SevenNet-l3i5 calculations in SevenNet 0.13.0, one candidate at a time, are used to find which of 10 crystals of space group P2/m that contain oxygen has a maximum zone-centre phonon frequency without LO shift of 647.87 cm⁻¹ to within 6.00 cm⁻¹.

From earlier calculations, the bulk modulus of each candidate is known:

```json
[
  {"candidate": "HfZn4SnO8", "bulk modulus (GPa)": 149.0},
  {"candidate": "TiNb2RuO8", "bulk modulus (GPa)": 215.6},
  {"candidate": "Mg4HfSnO8", "bulk modulus (GPa)": 130.7},
  {"candidate": "AlInCu2O4", "bulk modulus (GPa)": 150.0},
  {"candidate": "AlCuSb4O12", "bulk modulus (GPa)": 132.9},
  {"candidate": "HfSiSn2O8", "bulk modulus (GPa)": 207.4},
  {"candidate": "HfIrRu2O8", "bulk modulus (GPa)": 251.2},
  {"candidate": "VAlCd4O8", "bulk modulus (GPa)": 132.2},
  {"candidate": "HfTi2SiO8", "bulk modulus (GPa)": 223.9},
  {"candidate": "AlAgSb4O12", "bulk modulus (GPa)": 125.4}
]
```

In earlier results for crystals of space group P2/m that contain oxygen, bulk modulus and maximum zone-centre phonon frequency without LO shift mostly rise together: a higher bulk modulus goes with a higher maximum zone-centre phonon frequency without LO shift. The next candidate is chosen on that basis.

Run 1, AlCuSb4O12: 625.33 cm⁻¹. To bring the value up, AlInCu2O4 is chosen for its higher bulk modulus (150.0 GPa). Result: 699.72 cm⁻¹. Too high. HfZn4SnO8, whose bulk modulus is 149.0 GPa, is lower in bulk modulus and gives 665.32 cm⁻¹. After three runs, no crystal was found. The search rule and the results point to a bulk modulus from 132.9 GPa to 149.0 GPa. No remaining candidate lies in that window. Closest so far: HfZn4SnO8, with 665.32 cm⁻¹.